Sought: one of 9 crystals that contain zirconium with an elastic constant C11 of 283.3 GPa, within 9.0 GPa. Candidates are calculated one at a time with MACE-MPA-0 in MACE. For each candidate, the mean nearest-neighbour distance from earlier calculations is:

| candidate | structure | mean nearest-neighbour distance (Å) |
|---|---|---|
| ZrHf4N5 | R-3m | 2.26 |
| ZrAlSiC | P4/mmm | 2.41 |
| ZrCrN2 | P4/mmm | 2.18 |
| Zr2NbAl3N6 | P3m1 | 2.13 |
| ZrGeO3 | cubic perovskite | 2.25 |
| Zr3C | R-3c | 2.30 |
| ZrRu | CsCl type | 2.84 |
| Zr4CoIr3Sb4 | P-43m | 2.67 |
| ZrTaCN | P3m1 | 2.24 |

Among crystals that contain zirconium, those with a larger mean nearest-neighbour distance have mostly had a lower elastic constant C11 in earlier results, and the search uses this.

ZrAlSiC is calculated first and gives 210.7 GPa. The result lies below the target, so ZrGeO3 is tried next, as its mean nearest-neighbour distance is smaller (2.25 Å). It gives 278.2 GPa. The result is within the tolerance. This crystal is the one sought, found after two runs.